The task is to find the pressure at which the lattice parameter c of ScNbO4 (P-4m2) reaches 5.116 Å, within 0.010 Å. Calculations with PBE in Quantum ESPRESSO answer it. Settings are fixed in advance. They are 0, 5, 10, 15 and 20 GPa, and runs are possible at these only.

First run: at 0 GPa, the value is 5.262 Å. So far the result is too high. Since pressure usually shortens the lattice parameters, the search moves to 10 GPa. That run gives 5.111 Å. The target is met. The search ends here, after two runs. By interpolation, the setting for exactly 5.116 Å is about 9.67 GPa.